The entropy at 298 K of VZn3 (Cu3Au type) is to be brought to 30.16 J/(K·mol of atoms), within 0.10 J/(K·mol of atoms). The required pressure is found by runs with PBEsol, done in VASP. The runs are limited to 0, 2, 4 and 8 GPa.

The search is started at 4 GPa. The result is 29.63 J/(K·mol of atoms). This result is too low. To find the direction, a second run is needed. At 8 GPa, it gives 28.68 J/(K·mol of atoms). By a linear estimate, about 1.8 GPa is needed. This is rounded to 2 GPa. There, 30.17 J/(K·mol of atoms) is obtained. This lies within the tolerance of the target. The search is finished after three runs.